Question: which of 11 crystals of space group P2_1/c has a minimum direct gap of 2.53 eV, within 0.10 eV? We calculate the minimum direct gap one candidate at a time, using HSE06 in VASP 6.6.1. Structure relaxation was done separately, with PBEsol. The table below gives the known mean atomic mass of each candidate.

```
candidate  mean atomic mass (u)
SrVN2                     41.64
PdPtSe4                  102.90
SnSiO4                    35.13
RuSbS                     84.96
PbTe2O5                   67.80
TiO2                      26.62
PtI2                     149.63
LaTaO4                    63.98
ZrTiPb2O6                 64.95
NaBS2                     24.48
YScGa2O6                  36.93
```

In earlier results for crystals of space group P2_1/c, candidates whose mean atomic mass is higher mostly have a minimum direct gap that is smaller. We rely on this when choosing. The first candidate is RuSbS. Its minimum direct gap comes out as 1.91 eV. Since the value is too low, we look for a lower mean atomic mass. ZrTiPb2O6 has 64.95 u. It gives 2.48 eV. This crystal matches the target within the tolerance. The search is done.